At which biaxial strain in the (010) plane does the strain normal to the plane of GeSnO4 (Cmmm) reach 0.775 %, within 0.070 %? I answer this with PBE calculations in VASP 6.6.1. Only the settings -3, -1.5, +1.5 and +3 % can be calculated here.

Starting at −1.5 %, I get 0.368 %. The value so far is too low. Since a crystal that is stretched in a plane usually gets thinner across it, I moved to −3 %, which gave 0.766 %. This result is within the tolerance, which ends the search after two runs.